**Which of the crystals of space group P4/mmm has the wanted maximum atomic spin moment?**

This example searches among 8 crystals of space group P4/mmm. The goal is a maximum atomic spin moment of 3.138 μB, within 0.100 μB. Each run calculates one candidate with WC in GPAW 26.7.0. The atomic positions and cells had already been relaxed with r2SCAN. From earlier calculations, each candidate has a known density of states near the Fermi level. The table gives them.

| candidate | DOS within 0.2 eV of the Fermi level (states/eV per atom) |
|---|---|
| Sr2TaRuO6 | 0.288 |
| SrCaRu2O6 | 0.503 |
| SrLuFe2O5 | 0.437 |
| Al4CoPtRh2 | 0.466 |
| NbFePb2O6 | 0.303 |
| La2AlFeO6 | 0.334 |
| SrYFe2O5 | 0.434 |
| Ba2NbFeO6 | 0.260 |

To choose, we look at earlier results for crystals of space group P4/mmm. There, a smaller maximum atomic spin moment mostly goes with a higher density of states near the Fermi level. First we calculate La2AlFeO6. This gives 3.299 μB. The result lies above the target. So we turn to SrYFe2O5, which has a higher density of states near the Fermi level of 0.434 states/eV per atom. Its value is 3.099 μB. This is the crystal sought. We found it after two runs.